**How we set the lattice parameter a of Ge (R-3) by changing the share of Ge replaced by Si**

We used GPAW with PBE to work out which share of Ge replaced by Si gave Ge (R-3) a lattice parameter a of 9.52 Å, allowing 0.03 Å either way. Only the settings 0, 12.5, 50, 87.5 and 100 % are admissible for the calculations.

To begin with we ran at 12.5 %, and the result was 9.92 Å.
The value so far was too high. One point could not tell us the direction, so a second run at 0 % was needed, and it gave 10.02 Å.
The linear estimate from the last two runs put the target at about 63 %, so we went to 50 %, the nearest available setting. That gave 9.73 Å.
Joining the last two results with a straight line pointed to about 86 % for the target. The run at 87.5 %, the nearest available setting, gave 9.53 Å.
This result was close enough to the target of 9.52 Å, and the search ended after four runs.